Runs with MACE-MPA-0 in MACE are made on 13 crystals of three elements, one candidate at a time, to find one with a maximum zone-centre phonon frequency without LO shift of 248.80 cm⁻¹ to within 20.00 cm⁻¹.

For each candidate, the mean nearest-neighbour distance from previous calculations is listed below.

\begin{tabular}{lrr}
\hline
candidate & structure & mean nearest-neighbour distance (Å) \\
\hline
NbAg5Sn2 & Pmm2 & 2.9153 \\
V6PdSi & Pm-3 & 2.4012 \\
In2AuSb2 & Aea2 & 2.9054 \\
TiTaNb2 & P4mm & 2.8521 \\
CoRuSn2 & P6/mmm & 2.6529 \\
TiNbN2 & Imma & 2.1413 \\
Co3RuSi8 & Cmmm & 2.3304 \\
InAg2Sb & Pmma & 2.8664 \\
TiMn3O6 & R3 & 1.9684 \\
MnGe3S4 & Pmmm & 2.6526 \\
Li3FeN2 & Ibam & 2.0206 \\
Cs5AuSb2 & R-3m & 3.4383 \\
Zr3HfS8 & Pmmm & 2.6983 \\
\hline
\end{tabular}

Among crystals of three elements, a larger mean nearest-neighbour distance has mostly gone with a lower maximum zone-centre phonon frequency without LO shift in earlier results. The search uses this as a guide. We begin with V6PdSi. Its maximum zone-centre phonon frequency without LO shift is calculated as 293.05 cm⁻¹. Since that is too high, MnGe3S4 is run next for its larger mean nearest-neighbour distance (2.6526 Å). It gives 240.31 cm⁻¹. This crystal is the one sought, and the search ends.